Setting the density of BaSnO3 (cubic perovskite) through the biaxial strain in the (111) plane

We want to know at which biaxial strain in the (111) plane the density of BaSnO3 (cubic perovskite) comes to 7.32 g/cm³, give or take 0.02 g/cm³. The calculations were done with r2SCAN in GPAW. I should say that runs are possible at -1.5, 0, +1.5 and +3 % and at nothing in between.

At 0 %, the first calculation gave 7.16 g/cm³. The value so far is too low. Since stretching a crystal usually lowers its density, the next setting belongs on the side that corrects this, so I tried −1.5 %, which gives 7.31 g/cm³. That meets the target within the tolerance, so there was no need to go further. In all, the search used two runs.